The question is at which biaxial strain in the (0001) plane the mean nearest-neighbour distance of NaInO2 (R-3m) reaches 2.285 Å, within 0.002 Å. I answered it with calculations using PBEsol in Quantum ESPRESSO. As for the grid, it covers 0, +1.2, +2.4 and +3.6 % and nothing in between, since no other settings could be run.

First try: 0 %, which gives 2.263 Å.

So far the result is too low, and stretching a crystal usually moves its atoms apart. That points to +1.2 %, and running it gave 2.274 Å.

Based on a straight line through the previous two runs, about +2.4 % should do it. Running at +2.4 %, the nearest option, gives 2.286 Å.

That is within tolerance of the target, so the search stops here.